**The electron affinity of films with (110) faces: a targeted search**

The target is an electron affinity of 2.713 eV, within 0.100 eV, among 12 films with (110) faces. The electron affinity is obtained for one candidate at a time from HSE03 calculations in VASP 6.6.1. The calculations were performed on structures relaxed beforehand with PBEsol. Earlier calculations provide the band gap for each candidate, as given in the following table.

| candidate | crystal structure | film | band gap (eV) |
|---|---|---|---|
| MgZnO2(110) | P4/mmm | 8.5 Å | 2.646 |
| In2SbP(110) | – | 8 Å, Sb at the surface | 0.886 |
| In2SbAs(110) | – | 9 Å, Sb at the surface | 1.109 |
| Ti2Rh2SbAs(110) | – | 8 Å, Sb at the surface | 0.263 |
| InAs(110) | zinc blende | 12.9 Å | 1.061 |
| CoSbO4(110) | Imma | 4.2 Å | 2.588 |
| Sn2SeS(110) | – | 8 Å, S at the surface | 1.006 |
| CaS(110) | rock salt | 10.0 Å | 2.766 |
| Ti2Rh2AsP(110) | – | 8 Å, P at the surface | 0.395 |
| LiI(110) | – | 10 Å, Li at the surface | 4.306 |
| ZrHfO4(110) | I4_1/a | 7.1 Å | 4.935 |
| TiS2(110) | I-42d | 7.6 Å | 1.730 |

For films with (110) faces, earlier results indicate that the electron affinity is mostly smaller where the band gap is larger. The choice of the next candidate follows this.

The first candidate is CoSbO4(110), whose electron affinity comes out as 4.680 eV.

As the value exceeds the target, the next candidate is chosen with a larger band gap. This is LiI(110) (4.306 eV), which yields 1.901 eV.

Since the value is too low, a candidate with a smaller band gap follows, namely CaS(110) with 2.766 eV. The calculation gives 2.003 eV.

As the value falls short of the target, the next candidate is chosen with a smaller band gap. This is MgZnO2(110) (2.646 eV), which yields 2.754 eV.

The result matches the target of 2.713 eV, so this is the crystal that was looked for.